The aim was to find, among 11 crystals of the Cu3Au type, one whose volume per atom is 15.9 Å³ to within 0.6 Å³, calculating candidates one after another with PBEsol+D3(BJ) in VASP 6.6.1.

The candidates and their known mean atomic mass are as follows.

```
candidate,mean atomic mass (u)
Cd3Ir,132
Sn3Se,109
In3Sb,117
Ga3Se,72
GaAg3,98
InSb3,120
Fe3Ge,60
In3As,105
In3Bi,138
HfH3,45
BaPb3,190
```

Among crystals of the Cu3Au type, a higher mean atomic mass has mostly gone with a larger volume per atom in earlier results, and this guides which candidate to try. For Fe3Ge, the first candidate, the volume per atom is 11.2 Å³. The value is below the target, and the next candidate therefore has a higher mean atomic mass. For GaAg3, with 98 u, the result is 15.6 Å³. That is close enough to the target, 15.9 Å³, and the search ends with this crystal after two runs.